In this search, the setting that changes is the biaxial strain in the (0001) plane, and the goal is an in-plane stress of -2.51 GPa for GaInSb2 (R3m), within 0.20 GPa. All runs use TPSS in VASP. It helps to keep in mind that the calculations cover just -2.4, -1.2, +1.2 and +2.4 %, and nothing beyond these settings.

The search opens at +1.2 %, with a result of 1.00 GPa.

With the current result too high, physics offers a clear hint: more stretching needs more tensile stress. Following that hint, the search moves to -1.2 %, which gives -1.14 GPa.

The last two points, joined by a straight line, suggest about -2.7 %. So the next run is at -2.4 %, the nearest setting, with a result of -2.38 GPa.

The value now falls within the accepted range around the target, so the search is complete after three runs.